At what share of Zr replaced by Ta does the density of ZrB2 (P6/mmm) reach 6.23 g/cm³, within 0.30 g/cm³? Calculations with PBE in GPAW answer the question. Runs were possible at a fixed set of values, namely 0, 33.3, 66.7 and 100 %.

We start at 66.7 %. The result is 10.04 g/cm³. The value is too high. One run cannot tell us the direction, so we try 0 % next. The result is 6.10 g/cm³.

That is within the tolerance, so the search ends here. An exact 6.23 g/cm³ would lie at about 2.2 %, if we interpolate between the runs.